Searching crystals of three elements for a crystal with the volume per atom I need

Here 8 crystals of three elements are screened for a volume per atom of 16.20 Å³, with a tolerance of 0.20 Å³, by calculating one candidate after the other with EAM in LAMMPS 22 Jul 2025. The table below gives the mean atomic mass of each candidate, which is already available.

| candidate | structure | mean atomic mass (u) |
|---|---|---|
| Ti2TaW5 | I4/mmm | 149.49 |
| AlCuAg | Imma | 66.13 |
| Co5Ni4Pt | P3m1 | 72.45 |
| Fe3Ni3Pt2 | Pmmm | 91.72 |
| Al5Cu4Ag3 | Cmm2 | 59.39 |
| TaW2Mo | P2/m | 161.15 |
| Co2Ni3Cu2 | Cm | 60.15 |
| Co4PdPt5 | P4/m | 131.76 |

Earlier results for crystals of three elements show that those with a higher mean atomic mass mostly have a larger volume per atom, which helps guide the choice of the next candidate.

1. The search begins with Fe3Ni3Pt2, for which the volume per atom is 11.66 Å³.
2. Being too low, this calls for a candidate with a mean atomic mass that is higher. TaW2Mo, at 161.15 u, gives 16.28 Å³.

This is the one we were after, which ends the search after two runs.